The task is to find which of 15 films with (110) faces that contain nitrogen has a surface energy of 0.98 J/m², to within 0.04 J/m². The surface energy is calculated for one candidate at a time with PET-OMat-S in UPET.

For each candidate, the mean nearest-neighbour distance from previous calculations is tabulated below.

| candidate | crystal structure | film | mean nearest-neighbour distance (Å) |
|---|---|---|---|
| ScAlN2(110) | P4/mmm | 4.3 Å | 2.05 |
| Y4TaN5(110) | I4 | 10.5 Å | 2.22 |
| MgHfN2(110) | I-42d | 3.4 Å | 1.96 |
| ScAlGaN3(110) | I4mm | 4.3 Å | 2.04 |
| Nb2CrWN2(110) | P4mm | 4.3 Å | 2.09 |
| HfCrW2N2(110) | P4mm | 4.3 Å | 2.09 |
| YSc2In2N5(110) | I4mm | 9.4 Å | 2.25 |
| HfTiCN(110) | P4/mmm | 4.4 Å | 2.10 |
| SrCaN(110) | P2/m | 6.3 Å | 2.38 |
| Y2Sc3N5(110) | I4/mmm | 7.0 Å | 2.24 |
| Sc4InN5(110) | I4/mmm | 9.0 Å | 2.20 |
| CoN(110) | zinc blende | 4.5 Å | 1.77 |
| TiN(110) | rock salt | 8.9 Å | 2.05 |
| Ta2Nb3CN4(110) | I4/mmm | 4.4 Å | 2.16 |
| TiNbCN(110) | P4/mmm | 4.3 Å | 2.11 |

The selection draws on earlier results for films with (110) faces that contain nitrogen, in which a larger mean nearest-neighbour distance has mostly been accompanied by a lower surface energy.

Starting with YSc2In2N5(110), the surface energy comes out at 0.80 J/m². The value falls short of the target. We therefore moved to Sc4InN5(110), whose mean nearest-neighbour distance is smaller at 2.20 Å, and obtained 1.01 J/m². The target is met by Sc4InN5(110), at 1.01 J/m². The search took two runs.